We seek the shear strain between [001] and [010] at which the minimum direct gap of In2SiGeO7 (Cm) equals 2.636 eV to within 0.004 eV. The calculations use PBE as implemented in GPAW 26.7.0. The geometries were taken from a preceding relaxation with PBEsol. Runs are limited to 0, +2.25, +4.5 and +6.75 %, and no intermediate settings are available.

At 0 %, the starting point, the result is 2.652 eV.

At the extreme setting used first, the value was too high. Settings on one side are therefore the only ones left, and +4.5 % was tried next. It gave 2.611 eV.

Drawing a straight line through the two most recent points gives about +1.8 % for the target. The closest setting we can use is +2.25 %, and it yields 2.635 eV.

The result is within the tolerance of the target value, so no further runs are needed.

A summary of these runs, in the order in which they were performed, is given in the following table.

| strain (%) | minimum direct gap (eV) |
|---|---|
| 0 | 2.652 |
| 4.5 | 2.611 |
| 2.25 | 2.635 |